**In2Ru (P4/mmm): steering its density of states near the Fermi level with the share of In replaced by Pb**

The task is to find the share of In replaced by Pb at which In2Ru (P4/mmm) has a density of states near the Fermi level of 0.59 states/eV per atom, within 0.03 states/eV per atom. Calculations with r2SCAN, run in the unnamed plane-wave code, provide the answer. The available runs cover 0, 25, 50, 75 and 100 % and nothing in between.

A first run at 25 % returns 0.53 states/eV per atom.

The result lies below the target, and one run cannot tell whether to raise or lower the setting. A second run at 0 % probes this and gives 0.45 states/eV per atom.

A straight line through the last two runs reaches the target at about 44 %. The nearest available setting is 50 %, which gives 0.66 states/eV per atom.

None of the settings works. The target of 0.59 states/eV per atom lies between the values from 25 % and 50 %, adjacent settings that both fall outside the tolerance. Of these, 25 % is closer, with 0.53 states/eV per atom. Interpolating linearly, the target corresponds to about 37 %.

For reference, the runs appear below in the sequence in which they were made.

```
share replaced (%)  DOS within 0.4 eV of the Fermi level (states/eV per atom)
25                                                                       0.53
0                                                                        0.45
50                                                                       0.66
```